**Target elastic constant C33 within crystals of space group I4/m**

This search goes through 10 crystals of space group I4/m, one at a time, until one shows an elastic constant C33 of 274 GPa within 20 GPa. Method: PET-OMAD-S in UPET 0.3.1. From earlier calculations, mean nearest-neighbour distance for each candidate is as follows.

```
candidate  mean nearest-neighbour distance (Å)
In2Te5                                    2.86
TiW4                                      2.72
Re5As4                                    2.49
CdPb4Te5                                  3.09
Ba2CaReS6                                 2.54
Tl2TeS4                                   2.59
ZrTi4N5                                   2.09
Sr2MgWS6                                  2.51
Ta4WC5                                    2.20
Ba2CaWO6                                  2.13
```

The choice follows earlier results for crystals of space group I4/m: those with a larger mean nearest-neighbour distance mostly have a lower elastic constant C33. First candidate: CdPb4Te5, with an elastic constant C33 of 108 GPa. That is below the target, so the next candidate should have a smaller mean nearest-neighbour distance: In2Te5, whose mean nearest-neighbour distance is 2.86 Å. It gives 53 GPa. The result for In2Te5 moved away from the target, against the rule of thumb, so the mean nearest-neighbour distance is not all that counts. The search goes on. Since the value is too low, Ba2CaReS6 is tried next for its smaller mean nearest-neighbour distance of 2.54 Å. It gives 89 GPa. To raise the result, the next crystal has a smaller mean nearest-neighbour distance: Ta4WC5, at 2.20 Å. Its calculation gives 666 GPa. The last two results give a linear estimate of about 2.43 Å for the mean nearest-neighbour distance. Among the remaining crystals Re5As4 is closest, at 2.49 Å. It gives 272 GPa. This is the crystal sought, and the search ends.